## Finding the pressure that gives ZnCdH2F2 (Cmmm) a chosen density

This search looks for the pressure that gives ZnCdH2F2 (Cmmm) a density of 5.828 g/cm³. The tolerance is 0.040 g/cm³. Each run uses PBEsol in VASP. Settings are fixed in advance. They are 0, 5, 10 and 15 GPa, and runs are possible at these only.

First run: at 0 GPa, the value is 5.200 g/cm³. The value so far is too low. It is known that pressure raises the density. The next setting is therefore 5 GPa. It gives 5.537 g/cm³.

A straight line through the last two runs reaches the target at about 9.3 GPa. The nearest available setting is 10 GPa. It gives 5.816 g/cm³. The target is met. The search ends here, after three runs.

Below is the full list of runs. The rows follow the order of the calculations.

```json
[
  {"pressure (GPa)": 0, "density (g/cm³)": 5.200},
  {"pressure (GPa)": 5, "density (g/cm³)": 5.537},
  {"pressure (GPa)": 10, "density (g/cm³)": 5.816}
]
```